The target is a band gap of 2.69 eV for H2SeC4N (P2_1/c), with a tolerance of 0.01 eV. The setting varied is the pressure. Each run uses optB88-vdW in CP2K 2026.2. The crystal structures were relaxed beforehand with HSE06+D3. Calculations could be carried out at 0, 0.5, 1 and 1.5 GPa and at no other settings.

At 0 GPa, the calculation yields 2.81 eV. Since the first setting lies at one end of the range, a result that is too high leaves only one side open. The search moves to 0.5 GPa. This run gives 2.78 eV.

Moving further in the same direction, we run at 1 GPa. It returns 2.73 eV. The last two runs suggest, on a straight line, a setting of about 1.40 GPa. The closest available choice is 1.5 GPa, which gives 2.69 eV. The result is within the tolerance. No further runs are needed.

Each run mentioned so far appears in the table below. Rows follow the order in which the runs were made.

| pressure (GPa) | band gap (eV) |
|---|---|
| 0 | 2.81 |
| 0.5 | 2.78 |
| 1 | 2.73 |
| 1.5 | 2.69 |